Goal: among 11 films with (101) faces, find one with a work function of 5.05 eV within 0.03 eV. Each candidate is calculated in turn with PBEsol using Quantum ESPRESSO.

Earlier calculations give the mean nearest-neighbour distance of each candidate:

```
candidate,crystal structure,film,mean nearest-neighbour distance (Å)
LaRu2P2(101),I4/mmm,7.5 Å,2.45
SrCo2P2(101),I4/mmm,3.5 Å,2.30
RhPb2(101),I4/mcm,6.6 Å,2.74
BaRu2P2(101),I4/mmm,7.6 Å,2.49
CoNiSi4(101),P4/mmm,6.2 Å,2.27
Pt2Si(101),I4/mmm,9.8 Å,2.39
NiO(101),P4_2/mmc,9.7 Å,1.83
Ca3Co6Sb2As4(101),–,"11 Å, Sb at the surface",2.42
TaP4(101),P4/mmm,8.1 Å,2.25
CuO(101),P4_2/mmc,15.1 Å,1.89
Ca3Co6Ge2As4(101),–,"11 Å, Ge at the surface",2.36
```

The choice is guided by earlier results for films with (101) faces: where the mean nearest-neighbour distance is larger, the work function is mostly smaller.

First up: Ca3Co6Sb2As4(101), with a work function of 4.49 eV. Below target, so the search moves to a smaller mean nearest-neighbour distance: CuO(101) at 1.89 Å gives 5.42 eV. Too high. Turning to a larger mean nearest-neighbour distance, the next candidate is CoNiSi4(101) (2.27 Å), which gives 5.06 eV. This is the crystal that was looked for. It meets 5.05 eV, and the search needed three runs.